# Which strain along [001] under uniaxial stress brings the minimum direct gap of YSc2Ga2N5 (Imm2) to its target value

For YSc2Ga2N5 (Imm2) we set out to find the strain along [001] under uniaxial stress at which its minimum direct gap reaches 1.420 eV, within 0.004 eV, by calculation with r2SCAN in VASP. The set of settings we were able to run comprises -1.6, -0.8, 0, +0.8 and +1.6 % and nothing else.

The search opened with a run at 0 %, which gave 1.450 eV. That was higher than wanted, but one run could not show which way to go, so we probed at -0.8 % as well and found 1.485 eV. A linear estimate from the latest two points places the target at roughly +0.69 %, and the run at the nearest setting, +0.8 %, returned 1.422 eV. The result matches the target of 1.420 eV within the tolerance, and with three runs made the search was finished.